Goal: find the thickness of a film with (110) faces at which BAs (zinc blende) has a mean nearest-neighbour distance of 2.067 Å, within 0.002 Å. We use SevenNet-l3i5 calculations in SevenNet. The data set covers 6.7, 11.8, 16.9 and 21.9 Å and no other settings.

The first run, at 16.9 Å, gives 2.063 Å.

This is below the target, and the direction is not yet known. The next run is at 21.9 Å and gives 2.068 Å. This matches the target of 2.067 Å within the tolerance. The search stops after two runs.